The question was at which pressure the lattice parameter a of Al4In2BiAs4P (P3m1) would be 4.0025 Å, with a tolerance of 0.0060 Å. It was answered by runs with PBEsol in the unnamed plane-wave code. The available settings were limited to 0, 1.5, 3, 4.5 and 6 GPa, and no runs were made at other values.

At 0 GPa, the starting point, the result was 4.1196 Å. 3 GPa was tried next and gave 4.0559 Å. It had been chosen because the value was too high and because pressure usually shortens the lattice parameters. The straight line through the two most recent results crossed the target near 5.5 GPa. At 6 GPa, the nearest available setting, the result was 4.0041 Å. The result lay within the tolerance around the target of 4.0025 Å, so no further run was made.